Target: a minimum direct gap of 1.83 eV for MgZn3O4 (Pmm2), within 0.01 eV. To get there, the pressure is changed and each run is calculated in VASP 6.6.1 with r2SCAN. Relaxation of the structures was done separately, with PBEsol, before the runs listed here. The available settings are 0, 5, 10 and 20 GPa, and no others can be run.

Beginning with 0 GPa, the value comes out at 1.70 eV. Too low on the first run, which already used an extreme setting. The remaining choices all lie on one side. Trying 10 GPa: 1.83 eV. Close enough to 1.83 eV. Stopped after two runs.